Biaxial strain in the (0001) plane needed to reach a target density in La3Ag3Si2Ge (P-6)

For La3Ag3Si2Ge (P-6), the question is which biaxial strain in the (0001) plane gives a density of 7.368 g/cm³, within 0.007 g/cm³. Calculations with PET-OMAD-S, run in UPET, are used to answer it. For this question, results exist at -1, -0.5, 0, +0.5 and +1 % only.

A first calculation at 0 % yields 7.335 g/cm³. Because stretching a crystal usually lowers its density, a result that is too low tells us which side to search on. The next run uses −1 % and gives 7.408 g/cm³. The last two results, joined by a straight line, reach the target at about −0.45 %. Taking the nearest available setting, −0.5 %, gives 7.371 g/cm³. This is within the tolerance, so the search ends here.